## Finding the strain along [001] under uniaxial stress that gives GaIn2Sb2P (I-4m2) a chosen mean nearest-neighbour distance

I want to find the strain along [001] under uniaxial stress at which GaIn2Sb2P (I-4m2) has a mean nearest-neighbour distance of 2.6336 Å, within 0.0004 Å. For this I use revTPSS in VASP 6.6.1. The runs I have available cover -2, -1, 0, +1 and +2 % and nothing in between.

My first calculation is at 0 %. It gives 2.6311 Å. Since the value is too low and stretching a crystal usually moves its atoms apart, I shift to +1 %. The result there is 2.6336 Å. This is near enough to 2.6336 Å, and the search is finished.